# Crystals of space group I4/m that contain oxygen screened for a given band gap

Calculations with PBEsol in GPAW 26.7.0 were run one candidate at a time to find which of 13 crystals of space group I4/m that contain oxygen had a band gap of 2.3 eV, within 0.1 eV.

The table below gives the formation energy for each candidate, taken from calculations made earlier.

| candidate | formation energy (eV/atom) |
|---|---|
| Sr2CuSO6 | -1.743 |
| Ba2CaWO6 | -2.873 |
| Sr2MnSnO6 | -2.299 |
| Ba2LaVO6 | -2.866 |
| HfPbO3 | -2.481 |
| TiSnO3 | -2.366 |
| La2ScAlO6 | -3.470 |
| Sr2TiSnO6 | -2.776 |
| ScAlBi2O6 | -2.218 |
| Sr2NiTeO6 | -1.927 |
| Sr2NbAlO6 | -3.100 |
| Sr2NbRuO6 | -2.528 |
| ZrRuPb2O6 | -1.783 |

Among crystals of space group I4/m that contain oxygen, earlier results indicated that the band gap was mostly smaller where the formation energy was higher. The search was guided by this. First, Sr2TiSnO6 was calculated, giving a band gap of 3.1 eV. Because the last result was too high, HfPbO3, with a higher formation energy of -2.481 eV/atom, was calculated next and gave 2.2 eV. This was the crystal we had been looking for, and the search ended there.